The goal here is to find, among 10 crystals that contain chlorine, one with an effective hole mass of 0.36 mₑ, within 0.04 mₑ. Candidates were calculated one after another with PBEsol in Quantum ESPRESSO 7.5. For reference, here is the minimum direct gap of every candidate, taken from previous calculations.

```
candidate	minimum direct gap (eV)
Ca2PCl (R-3m)	1.633
KTlCl2 (P-3m1)	3.540
CsSrCl3 (Cmcm)	5.313
Tl3BiCl6 (Fm-3m)	1.591
CsPbIBrCl (Pmmm)	1.284
BaCl2 (fluorite)	5.501
CsPbCl3 (cubic perovskite)	1.828
K2TlBiCl6 (Fm-3m)	1.707
Cs2Pb2BrCl5 (Cmmm)	1.900
CsSr2AsCl2 (P-6m2)	0.496
```

For crystals that contain chlorine, previous calculations suggest a simple rule: where the minimum direct gap is larger, the effective hole mass is mostly larger. The next candidate is picked accordingly.

The search begins with CsSrCl3, which gives 1.56 mₑ.

Since the value is too high, the next candidate should have a smaller minimum direct gap. That is CsPbIBrCl, at 1.284 eV, and it yields 0.14 mₑ.

A straight-line estimate through the last two results lands at a minimum direct gap of about 1.908 eV. Since Cs2Pb2BrCl5, at 1.900 eV, is closest among the rest, it was run next and gave 0.20 mₑ.

A straight line through the last two results puts the target at a minimum direct gap of about 3.543 eV. Of the crystals left, KTlCl2 comes nearest (3.540 eV), and it gives 1.19 mₑ.

After four runs, the search stops without a match. Going by the results so far and the rule that guided the search, the crystal we want should have a minimum direct gap between 1.900 eV and 3.540 eV, but none of the candidates not yet computed falls in that range. The closest result came from Cs2Pb2BrCl5, at 0.20 mₑ.